### Share of Te replaced by S needed for a given density in ZnTe (zinc blende)

Runs with MACE-MPA-0+D3(BJ) in MACE are used to find the share of Te replaced by S at which ZnTe (zinc blende) reaches a density of 5.1 g/cm³. A deviation of up to 0.1 g/cm³ is accepted. The runs are limited to 0, 25, 50, 75 and 100 %.

At 100 %, the first run yields 4.2 g/cm³. The first run sat at the edge of the available settings. Its value came out too low. All remaining candidates lie on one side, and 50 % is next. It yields 5.1 g/cm³. This is close enough to the target of 5.1 g/cm³. The search is complete.